The share of N replaced by C that gives TaNbN (P31m) a chosen formation energy

Runs with r2SCAN in GPAW determine the share of N replaced by C at which TaNbN (P31m) has a formation energy of -1.05 eV/atom, within 0.02 eV/atom. Only the settings 0, 33.3, 66.7 and 100 % are available for this search.

The first run, at 33.3 %, gives -0.94 eV/atom.
The result lies above the target. A second run at 100 % shows the direction and gives -0.65 eV/atom.
A linear estimate from the last two runs puts the target near 8 %. The run at 0 %, the closest setting available, gives -1.05 eV/atom.
This lies within the tolerance, so the search stops here.